Using TASK in GPAW 26.7.0, we look for the share of Cd replaced by Mg at which ZnCd4Se2S3 (Imm2) reaches an effective hole mass of 0.952 mₑ, allowing 0.020 mₑ either way. We relaxed the structures with r2SCAN first and then ran the calculations on them. Runs can only be done at the following settings: 0, 37.5, 50, 87.5 and 100 %.

At 37.5 %, the first calculation gives 0.745 mₑ. That is too low, and from one run we cannot tell which way to go, so the second run is at 50 %. It gives 0.791 mₑ.

The last step went the right way but not far enough, so we go further, to 87.5 %. It gives 0.869 mₑ. We are closer but not yet there, so the next run goes further, to 100 %. It gives 0.949 mₑ. This falls inside the tolerance, so the search is finished.